At which biaxial strain in its plane does MoS2 (single layer) have a mean nearest-neighbour distance of 2.4403 Å? We accept a deviation of 0.0010 Å. The calculations use PBE in VASP. Pick the setting from this list: 0, +1.2, +2.4 and +3.6 %. Other values cannot be run.

We start at +1.2 %. The result is 2.4212 Å. So far the result is too low. We use a known fact here: stretching a crystal usually moves its atoms apart. This points to +2.4 %, which gives 2.4306 Å. From the last two runs, a straight line points to about +3.6 %. We use +3.6 %, the nearest available setting. The result is 2.4406 Å. This lies within the tolerance. The search took three runs.

All runs are collected in the following table, in the order in which they were made.

```
strain (%),mean nearest-neighbour distance (Å)
1.2,2.4212
2.4,2.4306
3.6,2.4406
```